Among 12 crystals of four elements, the aim is to find one with a density of 6.90 g/cm³, within 0.10 g/cm³, by calculating the density with PBE in VASP for one candidate after another. The following table gives the known mean atomic mass of each candidate.

| candidate | structure | mean atomic mass (u) |
|---|---|---|
| Ba3Mg2Ta3Sb10 | Amm2 | 123.4 |
| SrZrAl2O6 | Imm2 | 32.9 |
| Pb4TeSeS2 | P2/m | 137.4 |
| AlGaBi2O6 | R3 | 61.1 |
| BaCaSn2O6 | Imm2 | 51.1 |
| Na2BiSbO4 | C2 | 55.1 |
| Zr3Mo3Si2C4 | P-3m1 | 55.5 |
| In8Sb3As2P3 | P3m1 | 95.4 |
| Hf5SN5O | Cm | 84.2 |
| CaAgOF | P4/nmm | 45.7 |
| MgCdCo4O6 | P3m1 | 39.0 |
| LuScGa2O6 | P-3m1 | 45.5 |

Earlier results for crystals of four elements show that those with a higher mean atomic mass mostly have a higher density, which guides the choice among these candidates.

The first candidate is Hf5SN5O, and its density comes out as 10.65 g/cm³. Since the result is too high, the next candidate has a lower mean atomic mass. This is SrZrAl2O6, at 32.9 u, and it gives 5.14 g/cm³. A straight line through the last two results puts the target at a mean atomic mass of about 49.3 u. Of those left, BaCaSn2O6 comes nearest (51.1 u), and it gives 6.09 g/cm³. Linear estimation from the last two results suggests a mean atomic mass of about 66.6 u. Nearest among those left is AlGaBi2O6, with 61.1 u, which gives 8.43 g/cm³. By a linear estimate from the last two results, the target corresponds to a mean atomic mass of about 54.6 u. The closest remaining candidate, Na2BiSbO4 at 55.1 u, gives 5.69 g/cm³. With the result below the target, Zr3Mo3Si2C4 is chosen for its higher mean atomic mass of 55.5 u. It gives 6.88 g/cm³. Since this is within the tolerance of the target value, this crystal is the one that was looked for, found after six runs.